The question is which of 9 crystals that contain tellurium has an effective hole mass of 5.9 mₑ, within 0.1 mₑ. The effective hole mass is calculated for one candidate at a time with r2SCAN in the unnamed code. The crystal structures had been relaxed with r2SCAN+rVV10 before these calculations.

From earlier calculations, the following values of band gap are available for the candidates:

```
candidate	structure	band gap (eV)
W4Te5S3	Cm	0.886
Mo4Te5S3	Cm	0.740
Mo4Te3S5	Cm	0.702
Ge4TeSe2S	Cm	1.010
ScInTe3	Cmc2_1	0.759
CoMoTeO6	P2_12_12	1.577
Bi4Sb2Te8S	C2/m	0.443
WMo3Te6Se2	P3m1	0.366
Mo4TeS7	Cm	0.714
```

The candidates were chosen with the help of a trend seen in earlier results for crystals that contain tellurium: where the band gap is larger, the effective hole mass is mostly larger as well. The first candidate is Ge4TeSe2S, for which 1.0 mₑ is obtained. Too low a value is found, so the search moves to a larger band gap. For CoMoTeO6, with 1.577 eV, 5.9 mₑ is obtained. This crystal is therefore the one that was sought, and the search ends after two runs.